Using VASP with r2SCAN, a series of runs is made to locate the strain along [001] under uniaxial stress at which the density of TaVWN3 (Amm2) matches 12.862 g/cm³ to within 0.020 g/cm³. The set of permitted settings is limited to -2.4, -1.2, 0, +1.2 and +2.4 %, and any run must use one of these.

A first calculation at 0 % returns 12.779 g/cm³. It is known that stretching a crystal usually lowers its density. With the present value too low, the search therefore moves to −1.2 %, which returns 12.868 g/cm³. This falls within tolerance, so the search is complete after two runs.